At which biaxial strain in the (001) plane does the band gap of SiGeN2O (Cc) come to 3.42 eV, within 0.04 eV? Calculations with PBE, performed in VASP, are used to answer this. Calculations are available only at the following settings: -3, -1.5, 0, +1.5 and +3 %.

A first calculation at -3 % yields 3.87 eV. With the first run at the limit of the range giving too high a value, the remaining settings all lie on one side of it. Of these, 0 % is taken next. The result is 3.66 eV. The linear estimate based on the last two runs is approximately +3.4 %. The closest setting that can be used is +3 %, and it yields 3.12 eV. From a straight line through the previous two points, the target should be reached at roughly +1.3 %. The next run, at +1.5 %, gives 3.40 eV. This satisfies the tolerance, and the search is concluded.